This search looked for a crystal among 12 crystals of space group Pm whose formation energy came to -0.5363 eV/atom within 0.0200 eV/atom, calculating each candidate in turn with PBE+D3(BJ) in Quantum ESPRESSO 7.5. For all candidates, the mean atomic mass had been known in advance:

| candidate | mean atomic mass (u) |
|---|---|
| Sb2As2Te3Se3 | 101.3 |
| LiInBiSb7Te14 | 123.7 |
| Bi2SbAsS4I4 | 104.2 |
| Bi4S4ICl3 | 99.8 |
| AlInSeS | 63.2 |
| AlB7Sb2N6 | 26.9 |
| Li2H2SO | 10.7 |
| Bi4S4I3Cl | 115.0 |
| AlB7As2N6 | 21.0 |
| Bi3SbTe3S3 | 122.8 |
| InBiSb6Te12 | 129.3 |
| AlB7P2N6 | 15.5 |

Earlier results for crystals of space group Pm had shown that those with a higher mean atomic mass mostly had a higher formation energy. This guided the choice of candidates.

The search started with Li2H2SO, for which the result was -1.1412 eV/atom. This was too low, so a crystal with a higher mean atomic mass came next: Bi2SbAsS4I4, with 104.2 u. It gave -0.5429 eV/atom. This crystal met the tolerance, and the search stopped after two runs.